## Uniaxial stress of MgAg6 (I4/mmm) as a function of strain along [100] under uniaxial stress

For MgAg6 (I4/mmm), which strain along [100] under uniaxial stress gives a uniaxial stress of -0.659 GPa? Within 0.050 GPa is close enough. Calculations with PBEsol in VASP 6.6.1 will tell. Only a fixed set of settings is allowed: -1, -0.5, +0.5 and +1 %.

At -0.5 %, the starting point, the value is -0.280 GPa. The current value is too high. It is known that more stretching needs more tensile stress. This points towards -1 %, which gives -0.663 GPa. The target is met at -1 %, with -0.663 GPa. In total we needed two runs. An interpolation between the runs puts the exact value of -0.659 GPa at roughly -0.995 %.